# Finding a crystal with a specified formation energy among crystals that contain zinc

We screen 13 crystals that contain zinc for a formation energy of -1.063 eV/atom, with a tolerance of 0.080 eV/atom. Each calculation uses LDA in Quantum ESPRESSO 7.5 and treats a single candidate.

Previous calculations provide the mean nearest-neighbour distance for all candidates. The table below collects them.

| candidate | mean nearest-neighbour distance (Å) |
|---|---|
| V2ZnCdO7 (C2) | 1.7732 |
| Sc2TiZnO6 (R3) | 1.9428 |
| MgZn2S3 (P3m1) | 2.3100 |
| ZnCdSe2 (P3m1) | 2.4596 |
| ZnCdHgTe3 (P3m1) | 2.6957 |
| Ba3ZnCd2 (P-3m1) | 3.4726 |
| ZnAl2Se4 (I-4) | 2.3943 |
| BaZn2AsP (P3m1) | 2.6018 |
| ZnCdHgS3 (P3m1) | 2.3973 |
| ZnAg3 (C2/m) | 2.7124 |
| ZnHgTeS (P3m1) | 2.4261 |
| ZnCdHgSe3 (P3m1) | 2.5136 |
| Zn2BeTeSe2 (P3m1) | 2.3358 |

The choice of candidates follows a trend in earlier results for crystals that contain zinc. There, a larger mean nearest-neighbour distance mostly comes with a higher formation energy. The search begins with ZnCdHgSe3. Its formation energy is -0.428 eV/atom. The value lies above the target, so we move to a smaller mean nearest-neighbour distance. MgZn2S3 has 2.3100 Å and gives -1.087 eV/atom. The search is complete after two runs, as this crystal meets the target within the tolerance.